A band gap of 1.396 eV, within 0.100 eV, is the target for a search among 12 crystals that contain zinc. The calculations use r2SCAN in VASP, one candidate after another.

Each candidate's mean nearest-neighbour distance, as found in earlier calculations, appears in the table below.

| candidate | mean nearest-neighbour distance (Å) |
|---|---|
| ZnPb3Se2S2 (Cm) | 2.57 |
| ZnWO4 (P2/c) | 1.88 |
| Zn4TeSe2S (P1) | 2.42 |
| Mg3ZnO4 (P-6m2) | 2.01 |
| ZnHgTeSe (Pmm2) | 2.59 |
| MgZn3Cd4Te5Se3 (Pm) | 2.61 |
| ZnCd2HgSe2S2 (Aem2) | 2.49 |
| Mg3ZnO4 (P-43m) | 1.97 |
| ZnCu2SiSe4 (I-42m) | 2.35 |
| VZnO3 (Cmcm) | 1.82 |
| ZnSiSbAs (C2) | 2.46 |
| ScZn2Se3F (P-6m2) | 2.51 |

Earlier results for crystals that contain zinc show that those with a larger mean nearest-neighbour distance mostly have a smaller band gap. This guides the choice among the candidates.

The first candidate is VZnO3, with a band gap of 1.665 eV.

Since the value lies above the target, Mg3ZnO4 (P-43m) is chosen next for its larger mean nearest-neighbour distance of 1.97 Å. It yields 3.372 eV.

The rule of thumb fails for Mg3ZnO4 (P-43m), whose result moved away from the target. The mean nearest-neighbour distance does not settle the matter alone. Since the value lies above the target, ScZn2Se3F is chosen next for its larger mean nearest-neighbour distance of 2.51 Å. It yields 1.348 eV.

This is the crystal that was looked for, and the search stops here.